Question: at which biaxial strain in the (010) plane does the volume per atom of NiPt3Si4 (Pm) come to 14.71 Å³, within 0.03 Å³? I answer it with PBE calculations in VASP. I can only run the calculation at -2, -1, 0, +1 and +2 %.

The first run, at -1 %, gives 14.46 Å³. I need to correct a value that is too low. Given that stretching a crystal usually gives it more volume, the setting to try is 0 %. It yields 14.60 Å³. A straight line through the last two runs reaches the target at about +0.8 %. The nearest setting available is +1 %, which gives 14.72 Å³. This result is within the tolerance, so no further runs are needed.

For reference, I list the runs above in chronological order.

```
strain (%)  volume per atom (Å³)
-1                         14.46
0                          14.60
1                          14.72
```